We look for the biaxial strain in the (100) plane at which Cd2SeS (C2/m) has an in-plane stress of −0.82 GPa, within 0.10 GPa, and run PBE calculations in GPAW to find it. The workflow accepts only -1.5, -0.75, +0.75 and +1.5 % as settings, so the answer has to come from this list.

We begin with −1.5 %, which gives −1.60 GPa. With the value too low, we turn to −0.75 %, because more stretching needs more tensile stress. This run gives −0.79 GPa. That hits the target. The search ends at −0.75 % with −0.79 GPa, after two runs. Interpolating between the runs, exactly −0.82 GPa lies at about −0.778 %.